## Which of the crystals of three elements has the wanted band gap

The target is a band gap of 2.21 eV, within 0.10 eV, and the candidates are 13 crystals of three elements. Calculations with WC in Elk 10.4.9 are run for one of them at a time. The geometry of each crystal comes from an earlier relaxation with HSE06. The mean atomic mass is already known for each candidate, as listed below.

| candidate | structure | mean atomic mass (u) |
|---|---|---|
| Mg3PN | Pm-3m | 23.58 |
| AlInAs2 | P3m1 | 72.91 |
| SnSeS | I2_12_12_1 | 76.58 |
| BaSnO3 | cubic perovskite | 60.81 |
| LiScO2 | R-3m | 20.97 |
| AlAuS2 | I-42d | 72.02 |
| ScAuO2 | R-3m | 68.48 |
| LaAlO3 | cubic perovskite | 42.78 |
| CaHF | half-Heusler | 20.03 |
| CaHF | P-43m | 20.03 |
| CuScO2 | R-3m | 35.12 |
| CuInS2 | I-42d | 60.62 |
| Mg2ZnAs2 | P3m1 | 52.77 |

For crystals of three elements, earlier results suggest that where the mean atomic mass is higher, the band gap is mostly smaller. That points us toward the next candidate.

1. For CaHF (half-Heusler), the first candidate, the band gap is 4.54 eV.
2. That is too high, so we turn to a crystal with a higher mean atomic mass: Mg2ZnAs2, whose mean atomic mass is 52.77 u. It gives 0.45 eV.
3. From a linear estimate based on the last two results, the target lies at a mean atomic mass of about 38.68 u. The nearest remaining candidate, CuScO2 with 35.12 u, gives 2.22 eV.

That matches the target of 2.21 eV, so this crystal is the one sought.